The question here is which of 11 crystals that contain tungsten has a density of 10.70 g/cm³ to within 0.40 g/cm³. We calculate the density candidate by candidate with PBE, using VASP.

The mean atomic mass is already known for every candidate and is listed below.

```
candidate	mean atomic mass (u)
VWC (P3m1)	82
Ta4WC5 (R-3m)	97
ZrWS4 (P222_1)	67
Cr2WMoN2 (P4mm)	69
Al2W2BiSb (Amm2)	125
ZrMnOsW (I-4m2)	130
WSnO5 (I4mm)	55
VWO5 (Cc)	45
Ta2NbWO8 (Immm)	64
Li2CuW2O8 (P-1)	44
NbW (Cmmm)	138
```

For crystals that contain tungsten, earlier results indicate that the density is mostly higher where the mean atomic mass is higher. We rely on this when choosing candidates. The first candidate is Al2W2BiSb, with a density of 11.49 g/cm³. The value lies above the target, so we move to Ta4WC5, whose lower mean atomic mass of 97 u should help. It gives 14.51 g/cm³. Contrary to the rule of thumb, Ta4WC5 takes us further from the target. The mean atomic mass evidently does not decide everything, and the search goes on. Being above the target, this calls for a candidate with a lower mean atomic mass. Ta2NbWO8, at 64 u, gives 8.97 g/cm³. From a linear estimate based on the last two results, the target corresponds to a mean atomic mass near 74 u. The closest remaining candidate is Cr2WMoN2 (69 u), which yields 10.59 g/cm³. This is within the tolerance of the target value, so this crystal is the one we were looking for, found after four runs.